Calculations with PBEsol in GPAW 26.7.0 are used to find the biaxial strain in the (0001) plane at which TiTaC2 (R-3m) attains a density of 10.080 g/cm³, to within 0.010 g/cm³. Calculations are available only at the settings -0.5, 0, +0.5 and +1 %.

The opening run is made at 0 % and gives 10.018 g/cm³.
It is known that stretching a crystal usually lowers its density. As the result so far is too low, the search moves to −0.5 %, where the value is 10.085 g/cm³.
This is within the tolerance, and the search ends after two runs.